Which of 12 crystals of space group P4/nmm has an elastic constant C12 of 49 GPa, within 5 GPa? Calculations with PET-OMat-S in UPET 0.3.1 are run for one candidate at a time.

The table below lists the volume per atom for each candidate. These values come from earlier calculations.

<table>
<tr><th>candidate</th><th>volume per atom (Å³)</th></tr>
<tr><td>NbSiAs</td><td>16.431</td></tr>
<tr><td>ZrS</td><td>18.083</td></tr>
<tr><td>SrClF</td><td>20.450</td></tr>
<tr><td>NaMgSb</td><td>27.958</td></tr>
<tr><td>CsLiCl2</td><td>29.529</td></tr>
<tr><td>TaSN</td><td>12.932</td></tr>
<tr><td>MgAgSb</td><td>22.833</td></tr>
<tr><td>Co2Sb</td><td>14.649</td></tr>
<tr><td>CeMgBiSb</td><td>28.323</td></tr>
<tr><td>ZrInCuBi</td><td>21.287</td></tr>
<tr><td>TiVGe</td><td>15.218</td></tr>
<tr><td>TiVSi</td><td>14.471</td></tr>
</table>

Earlier results for crystals of space group P4/nmm show that the volume per atom and the elastic constant C12 mostly move in opposite directions. This trend guides the choice of candidates.

The search starts with ZrS, which gives 119 GPa.

The value exceeds the target, so the search moves to a larger volume per atom. The next candidate, NaMgSb, has 27.958 Å³. It yields 8 GPa.

Fitting a straight line through the last two results points to a volume per atom of about 24.310 Å³. MgAgSb is the closest candidate left, at 22.833 Å³, and gives 48 GPa.

This crystal meets the target of 49 GPa within the tolerance. Three runs were needed in total.